## A crystal with the target surface energy among films that contain germanium

To find which of 13 films that contain germanium has a surface energy of 0.57 J/m² within 0.05 J/m², I calculated the candidates one by one with SevenNet-0+D3(BJ) in SevenNet 0.13.0.

The table below gives the mean nearest-neighbour distance of every candidate, taken from earlier calculations.

| candidate | crystal structure | film | mean nearest-neighbour distance (Å) |
|---|---|---|---|
| TiGeO4(010) | Cmmm | 9.6 Å | 1.8938 |
| SiGe2Pb3C6(10-10) | P31m | 5.2 Å | 1.9015 |
| Ca4SiGe(101) | P4/mmm | 4.1 Å | 3.0598 |
| SiGeO4(001) | P2_1/c | 9.4 Å | 1.7352 |
| ZrGeO4(010) | Cmmm | 16.9 Å | 1.9448 |
| Si3GeO8(010) | Cmmm | 9.1 Å | 1.7630 |
| GeSnO4(001) | P2_1/c | 7.7 Å | 1.8955 |
| HfGeO4(010) | Cmmm | 10.0 Å | 1.9447 |
| SiGeN2O(100) | P2_1 | 4.8 Å | 1.6633 |
| LiGeBO4(100) | I-4 | 11.3 Å | 1.5841 |
| GeO2(100) | rutile | 4.4 Å | 1.8347 |
| Mg6SiGe2(100) | Immm | 4.5 Å | 2.6985 |
| Al2SiGeO7(010) | Cm | 7.8 Å | 1.7268 |

Among films that contain germanium, a larger mean nearest-neighbour distance has mostly gone with a lower surface energy in earlier results, and I chose candidates accordingly. The first candidate is Si3GeO8(010), whose surface energy comes out as 1.54 J/m². Because this is too high, I picked Mg6SiGe2(100) next, with a larger mean nearest-neighbour distance (2.6985 Å). The calculation yields 0.97 J/m². To bring the result down, I turned to Ca4SiGe(101), which has a larger mean nearest-neighbour distance of 3.0598 Å. Its result is 0.61 J/m². This crystal is therefore the one I was looking for.